This search varies the pressure for TaGaAs2Br2 (Pm) until its lattice parameter b comes within 0.0020 Å of 3.5858 Å. Each run uses PBE+D3(BJ) in GPAW. Runs are possible only at 0, 0.5, 1 and 1.5 GPa.

Starting at 0 GPa, the calculation returns 3.5970 Å.

Because pressure usually shortens the lattice parameters, a value that is too high calls for a step toward 0.5 GPa. That run yields 3.5853 Å.

With this result inside the tolerance, the search ends. It takes two runs in all.